At which pressure does the lattice parameter c of P3N5 (Imm2) reach 4.3686 Å, within 0.0060 Å? We answer this with PBEsol calculations in VASP. The choice is limited to 0, 2, 4 and 6 GPa, the only settings at which runs can be made.

A first run at 0 GPa gives 4.4098 Å. Because pressure usually shortens the lattice parameters, a value that is too high points to 2 GPa. That run gives 4.3684 Å. That is close enough to 4.3686 Å, so we stop. Between the runs, exactly 4.3686 Å would lie at about 1.99 GPa, by interpolation.